**A search among crystals that contain zinc for a given bulk modulus**

The aim of this search is to find which of 10 crystals that contain zinc has a bulk modulus of 43.73 GPa, within 1.00 GPa. The bulk modulus is calculated for one candidate at a time with PET-MAD-S 1.6 in UPET. Earlier calculations give the following values of the mean nearest-neighbour distance for the candidates.

| candidate | structure | mean nearest-neighbour distance (Å) |
|---|---|---|
| Zn3Te2Se | Imm2 | 2.5252 |
| ZnSiBi2 | P3m1 | 2.6883 |
| MgZnGeSb2 | P-6m2 | 2.6487 |
| ZnCdHg4Te4S2 | P3m1 | 2.6754 |
| ZnSnO3 | R-3 | 2.0326 |
| Zn2Cd2HgS5 | Cm | 2.4172 |
| Zn2GaIn3Te8 | C2 | 2.6903 |
| ZnHg2Te2Se | Imm2 | 2.6751 |
| Mg2Zn2HgSe5 | I-4m2 | 2.5204 |
| NaLaZn3CdP4 | Pm | 2.5421 |

The choice among the candidates draws on earlier results for crystals that contain zinc, in which those with a larger mean nearest-neighbour distance mostly have a lower bulk modulus.

The search started from ZnSiBi2, for which the calculated bulk modulus is 42.03 GPa.

Because the result is too low, a candidate with a smaller mean nearest-neighbour distance followed, namely ZnCdHg4Te4S2 with 2.6754 Å. The calculated value is 44.09 GPa.

This identifies the crystal sought, and no further candidates need to be examined.